Calculations with PBE in VASP were run to find the strain along [100] under uniaxial stress that brings the mean nearest-neighbour distance of CoNiSi4 (P4/mmm) to 2.313 Å, within 0.001 Å. Calculations can only be run at -2.25, -1.5, -0.75 and 0 %.

With the first setting, −1.5 %, the value is 2.316 Å. It is known that stretching a crystal usually moves its atoms apart. As the current value is too high, the next setting is −2.25 %, and it gives 2.313 Å. The target of 2.313 Å is met within the tolerance, and no further runs are needed.